Search over biaxial strain in the (100) plane for the target volume per atom of Al2CuRu (P4/mmm)

For Al2CuRu (P4/mmm), we vary the biaxial strain in the (100) plane and calculate the volume per atom with PET-OMat-S in UPET until it meets 13.41 Å³, within 0.02 Å³. We can run calculations only at -3, -2, -1 and 0 %.

We start at -2 % and obtain 13.14 Å³. The value so far is too low. Since stretching a crystal usually gives it more volume, the search moves to -1 %, which gives 13.28 Å³. A linear estimate from the last two runs puts the target near -0.1 %. We run at 0 %, the closest available setting, and obtain 13.42 Å³. This lies within the tolerance of the target, so the search ends here.